In this section, 9 crystals of the Cu3Au type were searched for one with a Debye temperature of 338.24 K to within 10.00 K. The runs were made one after another with PBE in SIESTA.

Values of the mean nearest-neighbour distance, known for each candidate from earlier work, are given in the table below.

| candidate | mean nearest-neighbour distance (Å) |
|---|---|
| NiAg3 | 2.836 |
| InAg3 | 3.005 |
| HfIr3 | 2.806 |
| La3In | 3.609 |
| FePd3 | 2.751 |
| AgPd3 | 2.820 |
| InCd3 | 3.221 |
| Ru3W | 2.732 |
| Ru3Mo | 2.726 |

The selection was guided by earlier results for crystals of the Cu3Au type, in which the Debye temperature was mostly lower where the mean nearest-neighbour distance was larger.

Starting with NiAg3, the calculation gave 226.38 K. As the value was below the target, Ru3W was calculated next, having a smaller mean nearest-neighbour distance, 2.732 Å. It gave 472.58 K. By a linear estimate through the last two results, the target lay at a mean nearest-neighbour distance of about 2.789 Å. Of those not yet calculated, HfIr3, at 2.806 Å, came closest. It gave 368.04 K. A straight line through the last two results put the target at a mean nearest-neighbour distance of about 2.827 Å. Of the candidates left, AgPd3 came nearest, at 2.820 Å, and it gave 259.98 K. The search concluded after four runs without identifying the crystal. The interval from 2.806 Å to 2.820 Å was where its mean nearest-neighbour distance should have fallen, as judged from the results and the rule that had directed the search. None of the untried candidates had a value in that range. The closest value recorded was 368.04 K, belonging to HfIr3.